We used GPAW 26.7.0 with r2SCAN to work out which pressure gave HgF2 (fluorite) a volume per atom of 14.12 Å³, allowing 0.03 Å³ either way. Only the settings 0, 1.5, 3 and 6 GPa are admissible for the calculations.

We opened with a run at 0 GPa. It returned 14.34 Å³. At this point the value was too high. We knew that pressure lowers the volume per atom, so we moved to 1.5 GPa, which gave 14.14 Å³. That landed within the tolerance, which ended the search.